For ScZnGaO4 (R3m), we look for the biaxial strain in the (0001) plane that brings the mean nearest-neighbour distance to 1.9812 Å, within 0.0006 Å. The runs are done with SevenNet-0+D3(BJ) in SevenNet 0.13.0. Runs can only be done at -0.75, 0, +0.75 and +1.5 %. Nothing in between is available.

The search begins at 0 %, with a result of 1.9767 Å. We know that stretching a crystal usually moves its atoms apart. With the value so far too low, the next setting to try is +1.5 %. It gives 1.9827 Å. The results at 0 % and +1.5 % enclose the target. At +0.75 %, between them, the calculation gives 1.9799 Å. The search ends without a setting inside the tolerance. 1.9812 Å falls between the results for +0.75 % and +1.5 %. Closest: +0.75 %, with 1.9799 Å. Interpolating linearly between the two gives roughly +1.10 %.

Each run described in this section is given in the table, ordered by when it was made.

\begin{tabular}{lr}
\hline
strain (\%) & mean nearest-neighbour distance (Å) \\
\hline
0 & 1.9767 \\
1.5 & 1.9827 \\
0.75 & 1.9799 \\
\hline
\end{tabular}